Among 14 crystals that contain selenium, one with a volume per atom of 28.0 Å³ ± 0.4 Å³ is to be found. PW91 calculations in SIESTA are made for one candidate at a time.

Already available for all candidates is the mean atomic mass, as listed below.

```
candidate   structure  mean atomic mass (u)
Mg6ZnSe7         R-3m                    55
Hg6Te2SeS3       P3m1                   136
Na2Mg2SeC        Pmm2                    31
AuBiTeSe          R3m                   153
In2SeN           R-3m                    81
ZnHgSeSO8          Pm                    42
HgCdSe2          P3m1                   118
AlAgSeS           P-4                    61
RbAuSe           Cmcm                   120
MgSe        rock salt                    52
CdHgSeS          P3m1                   106
Sn6Se5S          C2/m                    95
Zn2TeSe          P3m1                    84
MgPb2TeSe2       Imm2                   121
```

For crystals that contain selenium, earlier results indicate that the volume per atom is mostly larger when the mean atomic mass is higher. This trend was applied when selecting candidates. First, CdHgSeS is tried, giving 28.8 Å³. With the result above the target, Sn6Se5S is calculated next, as its mean atomic mass of 95 u is lower. This yields 27.9 Å³. With this, the sought crystal is found, and no further candidates were calculated.